# Search over pressure for a prescribed lattice parameter c in ScAl2InO6 (P-3m1)

Target: a lattice parameter c of 11.6260 Å (tolerance 0.0080 Å) for ScAl2InO6 (P-3m1), adjusted through the pressure. Method: PBEsol, SIESTA. Within this data set, the setting takes the values 0, 3, 6 and 9 GPa only.

Starting at 6 GPa, the calculation gives 11.5711 Å. It is known that pressure usually shortens the lattice parameters. As the value so far is too low, the next run used 3 GPa and yielded 11.6214 Å. With this result inside the tolerance, the search is complete. It required two runs.